## Adjusting biaxial strain in the (001) plane to reach a set strain normal to the plane for FePtGe2 (P2_1)

Task: find the biaxial strain in the (001) plane at which the strain normal to the plane of FePtGe2 (P2_1) reaches -2.0 %, within 0.4 %. Calculations use PBE in VASP 6.6.1. Only -2.4, -1.2, +1.2 and +2.4 % are available as settings for the runs.

Starting at -2.4 %, the result is 4.0 %.

Status: the value is too high. It is known that a crystal that is stretched in a plane usually gets thinner across it. Setting +1.2 % lies on the side this indicates, and its result is -1.8 %.

This agrees with the target within tolerance, which ends the search.